This page tracks a search: what strain along a shortest lattice vector under uniaxial stress brings the band gap of WSeS (single layer) to 1.601 eV, to within 0.008 eV? The calculations use PBE in GPAW. We can run the calculations only at 0, +0.75, +1.5 and +2.25 %.

We start at +2.25 % and get 1.544 eV.
Our first run sits at an extreme setting, and its value comes out too low. Only settings on one side remain, so we try +1.5 % next, which gives 1.583 eV.
The direction is right but the step falls short. A run at +0.75 % gives 1.622 eV.
Our runs at +0.75 % and +1.5 % enclose 1.601 eV, but both miss it by more than the tolerance, and no setting lies between them. We therefore report +1.5 % as the closest, with 1.583 eV. A linear estimate places 1.601 eV at about +1.15 %.